To find a crystal among 11 crystals of three elements with a longitudinal speed of sound of 4.653 km/s to within 0.200 km/s, sequential PET-MAD-S 1.6 calculations were carried out in UPET. The following table lists the candidates together with their volume per atom, taken from earlier calculations.

| candidate | structure | volume per atom (Å³) |
|---|---|---|
| Ti3TaSi4 | Pm | 14.8 |
| Sn2SeS | R-3m | 26.0 |
| Ca3PbF8 | P4/mmm | 14.4 |
| WMo2N3 | P-3m1 | 10.0 |
| CdGeB4 | Pmmm | 10.9 |
| ZrAlAu | Imma | 17.9 |
| In5AgAu4 | Pm | 22.1 |
| RbPbI3 | cubic perovskite | 50.5 |
| Cd2P2O7 | C2/m | 12.5 |
| TiZnCl6 | R-3 | 21.9 |
| In4TeS3 | C2/m | 27.0 |

Candidates were chosen according to earlier findings for crystals of three elements, in which a larger volume per atom mostly accompanied a lower longitudinal speed of sound. The first candidate was In5AgAu4, with a calculated longitudinal speed of sound of 2.555 km/s. To raise the result, we selected WMo2N3, whose volume per atom of 10.0 Å³ was smaller, and obtained 6.852 km/s. Drawing a straight line through the last two results gave an estimated volume per atom of about 16.2 Å³. The closest remaining candidate was Ti3TaSi4, with 14.8 Å³, which gave 6.824 km/s. As the result was too high, TiZnCl6 followed, with a larger volume per atom of 21.9 Å³. It gave 4.462 km/s. The result met the target of 4.653 km/s within the tolerance, and this crystal was taken as the one sought.